The objective is a minimum direct gap of 0.8 eV for Si3Ge (P3m1), to within 0.1 eV, by adjusting the biaxial strain in the (0001) plane. Each run is an LDA calculation in VASP. Only the following settings can be evaluated: -1.5, 0, +1.5 and +3 %.

At 0 %, the initial run gives 0.6 eV. This is below the target. As a single run does not show in which direction to move, a second run is made at +1.5 %. It gives 0.4 eV. The linear estimate based on the last two runs is approximately -1.5 %. The closest setting that can be used is -1.5 %, and it yields 0.9 eV. This satisfies the tolerance, and the search is concluded.